## Search among films that contain silicon for a given ionisation energy

The task is to find, among 11 films that contain silicon, one whose ionisation energy is 7.957 eV within 0.090 eV. Calculations use PBEsol in the unnamed plane-wave code, one crystal at a time.

For each candidate, the band gap from earlier calculations is as follows.

| candidate | crystal structure | film | band gap (eV) |
|---|---|---|---|
| SiGe(110) | zinc blende | 11.8 Å, H-capped | 0.9 |
| Si2GeC(100) | Pmn2_1 | 10.1 Å | 0.3 |
| SiC(100) | C2/m | 10.0 Å | 0.6 |
| SiS2(110) | I-42d | 11.7 Å | 2.4 |
| Si3Sn(11-20) | P3m1 | 8.0 Å, H-capped | 1.5 |
| ZnSiSb2(11-20) | R3m | 4.3 Å | 0.7 |
| Ag2SiSe3(100) | Cmc2_1 | 6.0 Å | 1.5 |
| SnSiO4(100) | I-4 | 10.5 Å | 2.6 |
| Si6P2N4O3(010) | – | 8 Å, P at the surface | 1.4 |
| Zn2SiO4(010) | Pbam | 9.4 Å | 2.1 |
| SiGeN2O(001) | P2_1 | 4.8 Å | 2.5 |

Among films that contain silicon, a larger band gap has mostly gone with a higher ionisation energy in earlier results, and the choice follows this.

Calculated first, SiGe(110) has an ionisation energy of 4.433 eV. That is too low, so a crystal with a larger band gap is next: SiGeN2O(001), at 2.5 eV. It gives 6.559 eV. To bring the value up, SnSiO4(100) follows, whose band gap of 2.6 eV is larger. Result: 7.994 eV. This is the crystal that was sought, and the search ends.